We searched 8 crystals of space group R3m for one with a minimum direct gap of 2.567 eV, within 0.070 eV. Each candidate was calculated in turn with PBEsol+D3(BJ) in Quantum ESPRESSO 7.5. Before these calculations, the structures were relaxed with PBE.

The table gives the mean atomic mass, known beforehand for all candidates.

| candidate | mean atomic mass (u) |
|---|---|
| ZnS | 48.72 |
| MgAlInO4 | 32.87 |
| InGaZnO4 | 44.85 |
| Cd2SeS | 83.96 |
| GaInCdO4 | 51.56 |
| MgZn3O4 | 35.56 |
| ZnCdSeS | 72.21 |
| Al5AsP4 | 33.37 |

The choice of candidates followed a trend from earlier results for crystals of space group R3m. In these, the minimum direct gap mostly falls as the mean atomic mass rises. We began with ZnCdSeS, which gives 0.433 eV. The result falls short of the target. MgAlInO4, with its lower mean atomic mass of 32.87 u, gives 2.606 eV. The result lies within the tolerance. This crystal is the one sought for a target of 2.567 eV, found after two runs.